At what biaxial strain in the (0001) plane does the mean nearest-neighbour distance of Gd2O3 (P-3m1) reach 2.334 Å, within 0.001 Å? Calculations with SevenNet-l3i5 in SevenNet answer this question. Runs are possible at -1, -0.5, 0, +0.5 and +1 % and at no other setting.

The first run, at 0 %, gives 2.327 Å. The current value is too low. Since stretching a crystal usually moves its atoms apart, the setting should move accordingly. The next run uses +1 %. Its value is 2.341 Å. By a linear estimate, the target lies at about +0.50 %. The closest setting we can use is +0.5 %, which gives 2.334 Å. With this result the target is met within the tolerance. In total the search took three runs.